Aim: the strain along [110] under uniaxial stress that brings the mean nearest-neighbour distance of Pt (fcc) to 2.7503 Å, within 0.0030 Å. Method: PBEsol in the unnamed code. The protocol allows runs at -2.4, -1.6, -0.8 and 0 % and at no other settings.

My first calculation is at -1.6 %, with a result of 2.7262 Å.

So far the value is too low. It is known that stretching a crystal usually moves its atoms apart. I therefore choose -0.8 % as the next setting and obtain 2.7483 Å. This is close enough to 2.7503 Å, so no further run is needed.